The aim of this part was to find the biaxial strain in the (001) plane at which the band gap of ZrHfO4 (P-4m2) reached 3.615 eV, within 0.050 eV. To answer this, calculations were run with PBEsol in VASP. The only settings at which runs could be carried out were 0, +1.5, +3 and +4.5 %.

At 0 %, the first calculation gave 4.223 eV. With the first result too high at the outermost setting, only one direction was left to search. I then ran +3 %, and it gave 3.605 eV. The result was within the tolerance, and the search ended here after two runs.